We want the biaxial strain in the (111) plane that brings the strain normal to the plane of AlCuRu (half-Heusler) to 5.71 %, with a tolerance of 0.50 %. To find it, we run calculations with PET-MAD-S 1.6 in UPET at several settings. Only the settings -3, -1.5, +1.5 and +3 % are open to us, so we work with these.

At +3 %, the first calculation gives -4.19 %.

So far the result is too low. Here it helps that a crystal that is stretched in a plane usually gets thinner across it. Following that, we move to -1.5 %, which gives 2.81 %.

The last two runs define a straight line that meets the target at around -3.4 %. At -3 %, the closest setting, we get 5.60 %.

That is close enough to the target of 5.71 %, and we can stop.

For reference, here are all the runs from this exercise, in the order they were carried out.

```
strain (%)  normal strain (%)
3                       -4.19
-1.5                     2.81
-3                       5.60
```